### Finding the strain along [100] under uniaxial stress at which Ga (Cmce) reaches the wanted transverse strain

The question here is at which strain along [100] under uniaxial stress the transverse strain of Ga (Cmce) reaches 0.43 %, within 0.04 %. I answered it with PET-OMAD-S calculations in UPET 0.3.1. I should say that runs are possible at -1, -0.5, +0.5 and +1 % and at nothing in between.

The first setting tried was -0.5 %, and it gave 0.19 %.

Up to now the value is too low. It is known that a crystal that is stretched in one direction usually shrinks across it. Following that, the search moves on to -1 %, where the result is 0.40 %. That meets the target within the tolerance, so there was no need to go further. In all, the search used two runs.